For Al6CoNiRu (P-3m1), the density depends on biaxial strain in the (0001) plane. The aim is a value of 4.506 g/cm³, within 0.006 g/cm³. The calculations are done with PET-OMat-S in UPET 0.3.1. The settings at which a calculation may be performed are restricted to -1, 0, +1 and +2 %.

At +2 %, the first run yields 4.378 g/cm³.

So far the result was too low. It is known that stretching a crystal usually lowers its density. That pointed to 0 % as the next setting. The run gave 4.464 g/cm³.

A straight line through the last two runs reaches the target at about -1.0 %. The nearest available setting is -1 %. It gives 4.508 g/cm³.

The target is met within the tolerance. That ends the search after three runs.